One of 12 crystals of space group Amm2 is wanted with an effective electron mass of 0.72 mₑ, within 0.02 mₑ. Candidates are calculated one at a time with LDA, using SIESTA. The table below gathers the band gap of each candidate, taken from earlier calculations.

```
candidate     band gap (eV)
Mg7ZnTe2Se6           1.817
Al4AsP3               1.175
CaZn3O4               1.384
Ba2ZrTiO6             2.631
SrCaTi2O6             1.943
Zn4Te2SeS             1.077
BaCaZr2O6             3.259
Zn2Cd2TeSeS2          0.684
Nb2SbO7F              0.615
Zn3CdO4               0.451
Ba2TiSnO6             2.065
NaLiMg2F6             7.009
```

Among crystals of space group Amm2, the band gap and the effective electron mass tend to rise together in earlier results, so a larger band gap points to a larger effective electron mass. This helps decide where to look. To start with, Ba2ZrTiO6 is calculated and gives 0.62 mₑ. Being too low, the result points towards a larger band gap, so BaCaZr2O6 is tried next. Its band gap is 3.259 eV, and it yields 0.71 mₑ. This result is close enough to the target of 0.72 mₑ, which makes this crystal the one sought.